Control of the density of GeTe (R3m) by pressure

This search seeks the pressure at which the density of GeTe (R3m) equals 6.82 g/cm³ within 0.03 g/cm³, computed with AM05 in VASP. The accessible settings are restricted to 0, 1, 2, 3 and 4 GPa.

We begin at 2 GPa and obtain 6.58 g/cm³. Because pressure raises the density, a value that is too low points to 3 GPa. It gives 6.70 g/cm³.

Linear estimation puts the target at about 4.0 GPa. The nearest setting available is 4 GPa, giving 6.81 g/cm³. This satisfies the tolerance, and the search is complete after three runs.